Among 12 films with (110) faces, the one with an ionisation energy of 7.35 eV, within 0.10 eV, is sought. The ionisation energy is calculated for one candidate at a time with PBE in CP2K 2026.2. The geometries were not relaxed in these calculations but had been optimized earlier with PBEsol. Values of band gap from earlier calculations are given below for all candidates.

| candidate | crystal structure | film | band gap (eV) |
|---|---|---|---|
| Mg3ZnO4(110) | P4/mmm | 8.5 Å | 2.4 |
| YSc4N5(110) | I4/m | 10.2 Å | 0.5 |
| Sn4Pb2Te3Se3(110) | P2/m | 11.3 Å | 0.2 |
| InSb(110) | zinc blende | 9.2 Å | 0.7 |
| Sc3AlInN5(110) | I4mm | 8.9 Å | 0.9 |
| CsRbNiF6(110) | F-43m | 9.2 Å | 1.6 |
| CaV2O6(110) | C2/m | 13.7 Å | 2.6 |
| Sn4PbSe5(110) | I4/mmm | 9.0 Å | 0.2 |
| Mg5Zn2O7(110) | – | 10 Å, Zn at the surface | 1.2 |
| HfSiO4(110) | F-43m | 8.7 Å | 0.8 |
| SiGe(110) | zinc blende | 3.9 Å, H-capped | 2.3 |
| GaN(110) | – | 11 Å, Ga at the surface | 1.6 |

Earlier results for films with (110) faces show that those with a larger band gap mostly have a higher ionisation energy. This was used to guide the choice of candidates. The calculation for YSc4N5(110), chosen as the first candidate, gives 3.86 eV. A crystal with a larger band gap is required because the result lies below the target. CaV2O6(110), with a band gap of 2.6 eV, is calculated next and gives 7.34 eV. This crystal is thus the one sought, and no further candidates were calculated. In total, two runs were made.